**Target band gap among crystals that contain potassium**

Task: find which of 12 crystals that contain potassium has a band gap of 1.14 eV, within 0.10 eV. The band gap is calculated for one candidate at a time with revPBE in GPAW 26.7.0. Structure relaxation was done separately, with PBE. The mean atomic mass of each candidate is already known:

| candidate | structure | mean atomic mass (u) |
|---|---|---|
| K2SnBr6 | P4/mnc | 75.1 |
| K2TaNbS6 | Fm-3m | 54.4 |
| KSrTiBiO6 | F-43m | 48.0 |
| KYPt2Sb2 | Pmm2 | 126.9 |
| K2BrCl | P4/mmm | 48.4 |
| K2NbSbO6 | Fm-3m | 38.9 |
| KAgH2O2 | Pm | 30.2 |
| KSrHfBiO6 | F-43m | 61.0 |
| KTl2Bi | Heusler | 164.2 |
| KLiTaNbO6 | R3 | 41.6 |
| K8Ag2Au2Bi3Sb | Cm | 104.4 |
| K8Ag2Au2BiSb3 | Cm | 93.5 |

Earlier results for crystals that contain potassium indicate that those with a higher mean atomic mass mostly have a smaller band gap, and the search uses this.

1. First, KSrHfBiO6 is calculated. Its band gap is 1.39 eV.
2. To lower the result, K2SnBr6 is tried, with a higher mean atomic mass of 75.1 u. It gives 1.62 eV.
3. K2SnBr6 runs against the heuristic: its result lies further from the target. Other factors than mean atomic mass matter, so the search continues. Since the value is too high, the next candidate is K8Ag2Au2BiSb3, whose mean atomic mass is higher (93.5 u). Result: 1.13 eV.

This is the crystal being looked for. The search ends after three runs.